The question is at which shear strain between [11-20] and [0001] the band gap of CdS (wurtzite) reaches 1.006 eV, within 0.005 eV. I approached it with PBE+D3(BJ) calculations in CP2K 2026.2. It should be said that the calculations are restricted to 0, +2.25, +4.5 and +6.75 %.

At 0 %, the calculation gives 1.113 eV. With the first run at the end of the available range giving a value that is too high, all remaining settings lie on one side of it. Of these, +2.25 % is tried next and gives 1.090 eV. Since the previous step helped but did not suffice, +6.75 % was tried next and gave 1.008 eV. The result is within the tolerance, which ends the search after three runs.